The aim is to find the biaxial strain in the (001) plane at which the strain normal to the plane of Li9BiSb2 (Immm) equals 0.110 % to within 0.030 %. Calculations were performed with PBEsol in GPAW 26.7.0. Within this data set, the setting takes the values -1.5, -0.75, +0.75 and +1.5 % only.

At +0.75 %, the first calculation yields -0.131 %. Because a crystal that is stretched in a plane usually gets thinner across it and the present value is too low, setting -1.5 % was taken next. It gave 0.263 %. From a straight line through the previous two runs, the target is expected at about -0.63 %. The next run was therefore made at -0.75 % and gives 0.131 %. This meets the target within the tolerance, so the search terminates.